Which biaxial strain in the (10-10) plane gives Si5SnC6 (P3m1) the density we want

Goal: find the biaxial strain in the (10-10) plane at which the density of Si5SnC6 (P3m1) is 3.990 g/cm³, give or take 0.010 g/cm³. The calculations are done with PBEsol in VASP. Only a fixed set of settings is available for runs, namely -1.5, -0.75, 0, +0.75 and +1.5 %.

We start at +0.75 % and get 4.034 g/cm³. The value so far is too high. Since stretching a crystal usually lowers its density, the next setting to try is +1.5 %, and it gives 3.985 g/cm³. This is close enough to the target of 3.990 g/cm³, which ends the search after two runs.